## Strain along [110] under uniaxial stress needed to reach a target volume per atom in NbAl3 (I4/mmm)

For NbAl3 (I4/mmm), the question is which strain along [110] under uniaxial stress gives a volume per atom of 16.23 Å³, within 0.02 Å³. Calculations with PBE, run in VASP 6.6.1, are used to answer it. For this question, results exist at -2, -1, 0, +1 and +2 % only.

Run one is made at 0 %. It gives 16.04 Å³. The value so far is too low. Since stretching a crystal usually gives it more volume, the next setting to try is +2 %, which gives 16.28 Å³. The results at 0 % and +2 % bracket the target. A run at +1 %, in between, gives 16.16 Å³. No available setting meets the target. Of the neighbouring settings +1 % and +2 %, whose results bracket 16.23 Å³, neither is close enough, and +2 % comes nearest with 16.28 Å³. Linear interpolation between them puts the target at about +1.6 %.